# Finding the biaxial strain in the (0001) plane that gives SiC (R3m) its target effective electron mass

At which biaxial strain in the (0001) plane does the effective electron mass of SiC (R3m) hit 0.439 mₑ, within 0.006 mₑ? We find out by running PBE calculations in VASP. The settings available for runs are 0, +1.2, +2.4 and +3.6 %, and only those.

We start at 0 % and get 0.518 mₑ. Too high at the very first setting, which was already at the edge of the range. So the search can only continue on one side, and +1.2 % is the next stop. It returns 0.437 mₑ. Close enough to the target of 0.439 mₑ, so we are done after two runs. Exactly 0.439 mₑ would fall at about +1.17 %, going by interpolation between the runs.